Among 9 crystals that contain indium, which one has a volume per atom of 13.15 Å³, within 0.50 Å³? To answer this, we calculate the volume per atom with SevenNet-0 in SevenNet, one candidate after another. Below, the candidates appear with their known mean atomic mass.

| candidate | structure | mean atomic mass (u) |
|---|---|---|
| InAgO | C2/m | 80 |
| In3AsO6 | R3 | 52 |
| InCuSnO4 | Imma | 52 |
| Sr2InPd2 | C2/c | 101 |
| Al2InN3 | C2/m | 35 |
| AlGa3In6P10 | C2 | 62 |
| In2Ni3Au | I4mm | 100 |
| Sc2GaInS6 | R3 | 47 |
| Ga2In2SbAs3 | Pm | 89 |

Among crystals that contain indium, a higher mean atomic mass mostly goes with a larger volume per atom. We use this to guide the search.

The first candidate is Sr2InPd2. Its volume per atom comes out as 26.43 Å³. This is too high. The next candidate should have a lower mean atomic mass. We take In3AsO6, with a mean atomic mass of 52 u. It gives 13.32 Å³. The result matches the target of 13.15 Å³. This crystal is the one sought.